Which strain along [001] under uniaxial stress gives Si3GeSn2N8 (Pm) a volume per atom of 12.82 Å³ within 0.01 Å³? Runs with SevenNet-0 in SevenNet 0.13.0 answer this. The available settings are limited to -3.6, -2.4, -1.2 and 0 %.

First run at 0 % gives 13.00 Å³. Current value: too high. Because stretching a crystal usually gives it more volume, the search moves to -2.4 % and obtains 12.89 Å³.

By a straight line through the last two runs, the target lies at about -3.9 %. Run at -3.6 %, the nearest available: 12.82 Å³. That matches 12.82 Å³ within tolerance, and the search stops here, after three runs.